This brief looks for the biaxial strain in the (0001) plane at which InAgAu4 (R3) has a density of 15.846 g/cm³, to within 0.020 g/cm³. The calculations use PBEsol and are run with VASP 6.6.1. For reference, the available settings are -1, 0, +1 and +2 %, and no others.

Starting at -1 %, the calculation gives 16.124 g/cm³.

It is known that stretching a crystal usually lowers its density. With the current value too high, the next setting to try is 0 %, which yields 15.984 g/cm³.

The last two points define a straight line that meets the target at about +1.0 %. At +1 %, the closest available setting, the value is 15.849 g/cm³.

This falls within the tolerance, so the search is complete.